## Picking a crystal by its change in volume per atom: a look at point defects in crystals that contain tungsten

Out of 15 point defects in crystals that contain tungsten, which one comes to a change in volume per atom of 1.9 %, within 0.2 %? We check the candidates one after another with PBE+D3(BJ) in VASP. The distance to the site's neighbours of every candidate is known from previous calculations. Here they are:

| candidate | crystal structure | defect | mean distance to neighbours (Å) |
|---|---|---|---|
| WMo3SeS7 | P3m1 | I-doped, cell of 48 atoms | 2.772 |
| WMo3Se8 | Pmm2 | Fe-doped, cell of 24 atoms | 2.458 |
| W3MoSeS7 | P3m1 | 14.3% Sb | 2.885 |
| WMoTeS3 | P3m1 | Sb-doped, −1.5% biaxial strain in the (0001) plane, cell of 24 atoms | 2.780 |
| W4TeS7 | P3m1 | Sc-doped, cell of 36 atoms | 2.517 |
| WSeS | Cm | 25% As | 2.555 |
| Ta2WMoSe8 | Imm2 | 6.25% Sb | 2.909 |
| W2Mo2Se3S5 | P3m1 | As-doped, cell of 36 atoms | 2.537 |
| TaW3Se8 | Pmm2 | 12.5% Bi | 2.997 |
| NbWS4 | P-6m2 | 25% Cl | 2.506 |
| W4Te3Se5 | P3m1 | Ga-doped, cell of 36 atoms | 2.740 |
| WMoTe2Se2 | P3m1 | Bi-doped, cell of 24 atoms | 2.870 |
| W4Se3S5 | Cm | 25% Sb | 2.679 |
| W3MoTe4Se4 | Pmm2 | As-doped, cell of 24 atoms | 2.539 |
| NbWTe2Se2 | P-6m2 | Sb-doped, cell of 24 atoms | 2.961 |

Earlier results for point defects in crystals that contain tungsten offer a useful guide: those with a larger distance to the site's neighbours mostly have a larger change in volume per atom as well.

We start with TaW3Se8 with 12.5% Bi, which comes out at 4.0 %. The value lies above the target. A crystal with a smaller distance to the site's neighbours should help, so Sb-doped WMoTeS3 (2.780 Å) is next, giving 2.0 %. With this result, the search is over: this is the crystal we wanted, found after two runs.